## Finding a crystal with a given mean nearest-neighbour distance among crystals that contain lanthanum

Here it is shown how one of 12 crystals that contain lanthanum can be found with a mean nearest-neighbour distance within 0.04 Å of 2.85 Å. Each calculation is made with BLYP in SIESTA and covers a single candidate. The table below gives the known mean atomic mass of all candidates.

| candidate | structure | mean atomic mass (u) |
|---|---|---|
| La2ZnRh | P4/mmm | 111.5 |
| Ca2LaNbO6 | P4/mmm | 40.8 |
| LaTaO4 | P2/c | 64.0 |
| La3Ir2 | R-3 | 160.2 |
| LaSc3N4 | Cmmm | 41.2 |
| SrLa2O4 | Cmcm | 61.3 |
| La2ZnPt | P4/mmm | 134.6 |
| La3Pt2 | R-3 | 161.4 |
| La2ZnAg | P4/mmm | 112.8 |
| NaLaSn2O6 | I-42m | 49.5 |
| La3Ni2 | R-3 | 106.8 |
| La3Sc | Imm2 | 115.4 |

For crystals that contain lanthanum, the mean atomic mass and the mean nearest-neighbour distance have mostly risen together in earlier results: a higher mean atomic mass went with a larger mean nearest-neighbour distance. The next candidate is chosen on this basis.

A value of 3.21 Å is obtained for La2ZnRh, the first candidate.

A lower mean atomic mass should bring the value down, so LaTaO4 is chosen, with 64.0 u. Its result is 2.03 Å.

If a straight line is drawn through the last two results, the target is expected at a mean atomic mass of about 97.0 u. The closest candidate left is La3Ni2 (106.8 u), for which 2.85 Å is obtained.

Since the result is close enough to the target, 2.85 Å, this crystal is taken as the answer.